# Lattice parameter b of Zn3Be2Te3Se2 (R3m) as a function of share of Se replaced by S

Target: a lattice parameter b of 4.0558 Å for Zn3Be2Te3Se2 (R3m), within 0.0040 Å. Setting varied: share of Se replaced by S. Method: PBE in the unnamed code. Values are available at 0, 25, 50, 75 and 100 %. Other settings have no entries.

The first run, at 25 %, gives 4.0965 Å. Too high. A single run gives no direction, so we try 50 %. The result is 4.0755 Å. Drawing a straight line through the last two results puts the target near 73 %. The closest setting we can use is 75 %. The result is 4.0569 Å. That is within the tolerance. In total the search took three runs.